**Biaxial strain in the (0001) plane as a means of setting the minimum direct gap of SiPbC2 (R3m)**

The question addressed here is what biaxial strain in the (0001) plane gives SiPbC2 (R3m) a minimum direct gap of 1.871 eV, allowing a deviation of 0.010 eV. It is answered by calculations with PBE0@PBE in GPAW 26.7.0. Structural relaxation was carried out beforehand with PBE, and the resulting structures were used without further change. The available settings are limited to -3, -2, -1 and 0 %.

The first run, at 0 %, gives 2.094 eV. With the first run at the outermost setting and its value too high, only settings on the opposite side are left to consider. The next run, at −2 %, gives 1.982 eV. Continuing beyond the last setting to −3 % gives 1.868 eV, as the previous step had not gone far enough. As this lies within the tolerance around the target value, 1.871 eV, the search stops here after three runs. By interpolation between the calculated points, the value 1.871 eV corresponds to approximately −2.97 %.